Selecting from crystals that contain titanium by elastic constant C11

The question is which of 13 crystals that contain titanium has an elastic constant C11 of 107.2 GPa, within 10.0 GPa. The elastic constant C11 is calculated with SevenNet-0 in SevenNet 0.13.0, one candidate at a time. Earlier calculations give the mean nearest-neighbour distance of each candidate, as listed in the table below.

| candidate | mean nearest-neighbour distance (Å) |
|---|---|
| Ti2NbN3 (P-3m1) | 2.1492 |
| Cs2TiPCl (P-6m2) | 3.0442 |
| TiZnCu2Se4 (I-42m) | 2.4436 |
| TiAg3 (Cu3Au type) | 2.9224 |
| TiAl2Ag (P4/mmm) | 2.8140 |
| TiNbPb2O6 (P4/mmm) | 2.1624 |
| HfTiNbN3 (P3m1) | 2.1751 |
| TiCo2Ag (P-6m2) | 2.5665 |
| Ba2TiPbO6 (Fm-3m) | 2.2083 |
| Hf2TiP2O (I4/mmm) | 2.3280 |
| HfTi4N4 (I4/m) | 2.0809 |
| MgTiO3 (R32) | 1.9897 |
| LaTiTeO2 (P4/mmm) | 2.3799 |

For crystals that contain titanium, earlier results show that a larger mean nearest-neighbour distance mostly goes with a lower elastic constant C11, and this guides the choice.

For MgTiO3, the first candidate, the elastic constant C11 comes out as 260.9 GPa. Since the result is too high, LaTiTeO2 is taken next, with its larger mean nearest-neighbour distance of 2.3799 Å. It gives 231.0 GPa. Too high. Moving to a larger mean nearest-neighbour distance, the next candidate is TiAl2Ag (2.8140 Å), which gives 114.3 GPa. The result meets the target of 107.2 GPa within the tolerance, so this is the crystal sought.